The question addressed is which biaxial strain in the (001) plane gives ScAl2 (cubic Laves) a volume per atom of 18.92 Å³ to within 0.09 Å³. The answer comes from a series of PET-OMat-S calculations in UPET. No runs can be made between the listed settings, which are 0, +1.5, +3 and +4.5 %.

Starting at +4.5 %, the workflow obtains 19.56 Å³.
The latest result is too high. The next setting is taken from the side indicated by the fact that stretching a crystal usually gives it more volume, so the search proceeds to +3 %, where the value is 19.08 Å³.
The last step moved the value in the right direction but not far enough, so the next run goes further, to 0 %, and gives 18.20 Å³.
The target lies between the results at 0 % and +3 %, so the next run is at +1.5 %, between the two. It gives 18.64 Å³.
No available setting meets the tolerance. The target of 18.92 Å³ lies between the results of the neighbouring settings +1.5 % and +3 %, but both miss it by too much. Of the two, +3 % comes closest with 19.08 Å³, and linear interpolation places the target at roughly +2.5 %.